At which strain along [11-20] under uniaxial stress does the effective hole mass of W4SeS7 (P3m1) reach 0.920 mₑ, within 0.006 mₑ? rev-vdW-DF2 calculations in VASP 6.6.1 are used to find out. Runs are available only at -3, -2, -1 and 0 %.

The first run, at 0 %, gives 0.901 mₑ. With the first run at an end of the range and its result too low, the remaining candidates lie on one side. -1 % is run next and gives 0.932 mₑ. Neither -1 % nor 0 % gives a result within the tolerance, although the target of 0.920 mₑ falls between them. These are neighbouring settings, so no other choice remains. The closest result is 0.932 mₑ, for -1 %, and a straight line between the two points reaches the target at about -0.6 %.